The task is to find, among 11 crystals of space group P3m1, one whose density is 10.860 g/cm³ within 0.300 g/cm³. The density comes from PET-OMAD-S calculations in UPET, run for one candidate at a time. For each candidate the mean atomic mass is already available, as listed here.

\begin{tabular}{lr}
\hline
candidate & mean atomic mass (u) \\
\hline
GaIn2AsP2 & 72.71 \\
K2GeSnSb2 & 85.51 \\
Al7BN8 & 19.48 \\
AlInBi2 & 139.94 \\
Al2BN3 & 17.80 \\
Al3GaP2N2 & 30.08 \\
GaIn5P6 & 69.14 \\
Cu4Ag2AuSn & 98.20 \\
Ge7Pb & 89.45 \\
Ti3TaAl2C2 & 50.32 \\
Hf2TiC2N & 73.81 \\
\hline
\end{tabular}

For crystals of space group P3m1, earlier results link a higher mean atomic mass to a higher density in most cases. This is used to pick the next candidate.

The search begins with Al2BN3, which gives 3.291 g/cm³. Too low. The next candidate is Cu4Ag2AuSn, whose mean atomic mass is higher at 98.20 u, and it gives 10.655 g/cm³. That result is within the tolerance of the target, so this is the crystal the search was after.